Tuning the density of states at the Fermi level of RhRu (P2/m) by biaxial strain in the (010) plane

This memo reports a search for the biaxial strain in the (010) plane at which RhRu (P2/m) has a density of states at the Fermi level of 1.16 states/eV per atom, to within 0.01 states/eV per atom. All runs use PBE in VASP 6.6.1. Runs are available only at 0, +0.75, +1.5 and +2.25 %.

First, at 0 %: 1.09 states/eV per atom. Too low at the extreme setting means every candidate left lies on one side of it. The next run uses +0.75 % and returns 1.12 states/eV per atom.

On a linear estimate the target lies at about +1.75 %. Running at the nearest available setting, +1.5 %, yields 1.16 states/eV per atom. The result meets the target (1.16 states/eV per atom) within tolerance. Search complete.

All runs described above are listed below in the order they were made.

```
strain (%),DOS at the Fermi level (states/eV per atom)
0,1.09
0.75,1.12
1.5,1.16
```